**MgAlNi6C2 (P4/mmm): locating the pressure that yields a chosen lattice parameter a**

The question is at which pressure the lattice parameter a of MgAlNi6C2 (P4/mmm) reaches 3.7471 Å, within 0.0060 Å. Calculations with PBE in Quantum ESPRESSO 7.5 are used to answer it. The accessible settings are limited to 0, 5, 10 and 15 GPa, and the answer is therefore confined to these values.

A first calculation was made at 15 GPa. It gave 3.7054 Å. The present result is too low, and because pressure usually shortens the lattice parameters, the appropriate side of the range is clear. The next run, at 10 GPa, returned 3.7312 Å. According to a linear estimate based on the last two runs, the target lies at about 6.9 GPa. The nearest possible setting is 5 GPa, and it gave 3.7590 Å. The target of 3.7471 Å is bracketed by the results for 5 GPa and 10 GPa, which are neighbours among the available settings. Both miss the tolerance, so no setting is accepted. The result for 5 GPa is the closest, at 3.7590 Å. By linear interpolation the target would be reached at about 7.1 GPa.